Which of 11 films that contain magnesium has an ionisation energy of 5.999 eV, within 0.100 eV? To find out, we calculate the ionisation energy with PBEsol+D3(BJ) in GPAW 26.7.0, one candidate at a time. The structures themselves come from an earlier relaxation with PBEsol, not from the method used for the properties.

Before starting, it helps to look at the band gap of the candidates, which earlier calculations have already provided.

```
candidate         crystal structure    film  band gap (eV)
Mg4AlSb(11-20)                 R-3m   4.7 Å           0.40
MgSiAs2(11-20)                 P3m1  10.1 Å           0.42
MgO(10-10)                 wurtzite  11.4 Å           2.78
MgCdSe2(010)                 Pmn2_1   8.5 Å           2.12
MgCdTeS(11-20)                 P3m1   8.6 Å           1.93
MgZn3O4(11-20)                 P3m1   6.5 Å           1.78
MgZn2SeS2(11-20)               P3m1   3.9 Å           3.01
MgS(110)                  rock salt  20.1 Å           1.77
MgZnTe2(11-20)                 P3m1  11.0 Å           2.08
CaMg2Bi2(0001)                P-3m1   7.6 Å           0.74
LiMgN(101)                 P4_2/mmc  11.5 Å           1.28
```

Among films that contain magnesium, earlier results show that the ionisation energy is mostly higher when the band gap is larger. This guided which candidate we tried.

Our first choice is MgCdSe2(010), with a calculated ionisation energy of 6.223 eV. The result is above the target. Following the rule of thumb, we turn to a smaller band gap and try MgCdTeS(11-20) (1.93 eV), which gives 5.921 eV. This crystal is therefore the one we set out to find, with 5.999 eV as the target, and no further candidates needed checking.